Finding the biaxial strain in the (100) plane at which Sr2TaInO6 (C2/m) has the desired band gap

Calculations with PBE, run in VASP, are used to find the biaxial strain in the (100) plane that gives Sr2TaInO6 (C2/m) a band gap of 3.46 eV within 0.02 eV. Only the settings 0, +1, +2 and +3 % are available for runs.

At 0 %, the first calculation yields 3.77 eV.

Since the first run was made at an extreme setting and returned a value that was too high, the search can continue in one direction only. The next run used +1 % and gave 3.67 eV.

A linear estimate through the two latest runs gives about +3.1 %. The run at the nearest setting, +3 %, yields 3.45 eV.

This agrees with the target of 3.46 eV within the tolerance. The search stops.

For reference, the runs are collected in the following table in the order carried out.

```
strain (%)  band gap (eV)
0                    3.77
1                    3.67
3                    3.45
```